At which biaxial strain in the (100) plane does the minimum direct gap of SnSe (Pnma) come to 0.804 eV, within 0.020 eV? This is determined with rev-vdW-DF2 in VASP. Computations were restricted to -1.2, 0, +1.2 and +2.4 %.

At +2.4 %, the first run yields 0.897 eV. The first run used an extreme setting and gave a value above the target, so only settings on one side remain. The next is 0 %, which gives 0.691 eV. From a straight line through the last two results, the target lies at about +1.3 %. We run at +1.2 %, the nearest setting available, and obtain 0.796 eV. This is within tolerance of the target, and the search ends.

The table below gives every run in chronological order.

<table>
<tr><th>strain (%)</th><th>minimum direct gap (eV)</th></tr>
<tr><td>2.4</td><td>0.897</td></tr>
<tr><td>0</td><td>0.691</td></tr>
<tr><td>1.2</td><td>0.796</td></tr>
</table>